**Setting the refractive index at 589 nm of Sn2O3 (R-3) through the share of Sn replaced by Ge**

At which share of Sn replaced by Ge does the refractive index at 589 nm of Sn2O3 (R-3) reach 2.44, within 0.01? rev-vdW-DF2 calculations in VASP answer this. Calculations are available only at the following settings: 0, 25, 50, 75 and 100 %.

At 75 %, the first run yields 2.32. Since the value is too low and its trend unknown, a second run is made at 50 %. It yields 2.40. Moving further in the same direction, the run at 0 % gives 2.49. A linear estimate from the last two runs points to about 28 %. The closest setting available is 25 %, which gives 2.44. The result meets the target of 2.44 within the tolerance, so no further run is needed. The search took four runs.